The question is which biaxial strain in the (110) plane brings the strain normal to the plane of FeCo6Pt (P4/mmm) to 1.175 % within 0.100 %. It is answered by runs with PBEsol in VASP. Runs are possible only at -1.5, -0.75, +0.75 and +1.5 %.

The first run is at +1.5 % and gives −1.064 %. So far the value is too low. It is known that a crystal that is stretched in a plane usually gets thinner across it. This points to +0.75 % as the next setting. The result is −0.568 %. A straight line through the last two runs reaches the target near −1.89 %. The nearest available setting is −1.5 %, which gives 1.121 %. The result is close enough to the target. No further runs are needed.